In this example we search 13 crystals of space group R3m for a longitudinal speed of sound of 3.602 km/s, allowing 0.200 km/s, and we calculate the longitudinal speed of sound of one candidate at a time with MACE-MPA-0 in MACE 0.3.16. Each candidate's volume per atom is already available from earlier calculations, and the table below sets these values out.

```
candidate     volume per atom (Å³)
Cd3Hg2Te5                    36.90
GaTlP2                       24.17
LaTlSeS                      31.47
Si6GeSn                      22.43
Co3NiRu3                     12.50
RbLuAsI                      34.55
Fe2Co2Pd                     12.58
Co2Ni2RuSi10                 13.54
HfTa2WC4                     11.22
TiNb2Co7Mo3                  13.10
YScIn2N4                     13.18
Hg7Se5S2                     29.92
InBSb2                       26.20
```

Among crystals of space group R3m, a larger volume per atom has mostly gone together with a lower longitudinal speed of sound in earlier results. We use this trend to decide which candidate to try next.

We start with HfTa2WC4, whose longitudinal speed of sound comes out as 6.616 km/s. As the last result is too high, we pick InBSb2, whose volume per atom of 26.20 Å³ is larger, and find 3.152 km/s. If we draw a straight line through the last two results, the target falls at a volume per atom of roughly 24.25 Å³. The closest remaining candidate is GaTlP2, at 24.17 Å³, which yields 4.120 km/s. At this point the search can go no further. The rule we have followed, together with what the calculations have shown, puts the volume per atom of the wanted crystal somewhere between 24.17 Å³ and 26.20 Å³, yet none of the remaining candidates lies there. Of everything computed in the three runs, the value for InBSb2 came closest, at 3.152 km/s.